Which share of Cd replaced by Zn gives CdSe (zinc blende) the desired band gap

We seek the share of Cd replaced by Zn that brings the band gap of CdSe (zinc blende) to 2.438 eV. The tolerance is 0.040 eV. Calculations use PBE0 in PySCF. We used structures relaxed with PBE. Calculations are available only at 0, 25, 50, 75 and 100 %.

At 25 %, the result is 2.055 eV. The value lies below the target. A second run, at 75 %, gives 2.449 eV and shows the direction. The target is reached within the tolerance. In total, two runs were made. An interpolation between the runs places exactly 2.438 eV at about 73.6 %.